### Identification among crystals that contain arsenic of a crystal with a given minimum direct gap

From a set of 8 crystals that contain arsenic, a crystal with a minimum direct gap of 0.28 eV (tolerance 0.05 eV) is sought. The calculations are carried out with PBEsol in Elk 10.4.9, for one candidate at a time. All structures used here were previously relaxed with r2SCAN.

For all candidates, the mean atomic mass is available in advance, as shown below.

```
candidate            mean atomic mass (u)
Al4AsP3 (Pm)                        34.47
NaMgAs (P4/nmm)                     40.74
In4AsP3 (Pm)                        78.39
AlGa2As3 (I-4m2)                    65.20
SrMg2AsP (P3m1)                     48.43
GaAs (wurtzite)                     72.32
LiGa3As2Se2 (P-4m2)                 65.49
Al3InAs4 (P-43m)                    61.93
```

Among crystals that contain arsenic, earlier results indicate that a higher mean atomic mass mostly goes with a smaller minimum direct gap. The choice of candidates follows this trend.

1. The first candidate is GaAs, whose minimum direct gap comes out as 0.39 eV.
2. With the value too high, In4AsP3 is chosen next for its higher mean atomic mass of 78.39 u. The calculation returns 0.26 eV.

With this result inside the tolerance, the crystal sought has been found after two runs.